The goal is a strain normal to the plane of -1.86 % for ScNbSi2 (Pmn2_1), within 0.20 %. The setting varied is the biaxial strain in the (010) plane. Calculations use PET-MAD-S 1.6 in UPET. Only the settings -2.4, -1.2, +1.2 and +2.4 % are available for runs.

A first calculation is made at -2.4 %. It returns 1.98 %. The value so far is too high. Since a crystal that is stretched in a plane usually gets thinner across it, the next setting is taken from the side this points to. That setting is -1.2 %. It gives 0.91 %. A linear estimate from the last two runs puts the target near +1.9 %. The closest setting that can be used is +2.4 %. It gives -1.81 %. This meets the tolerance. The workflow ends the search.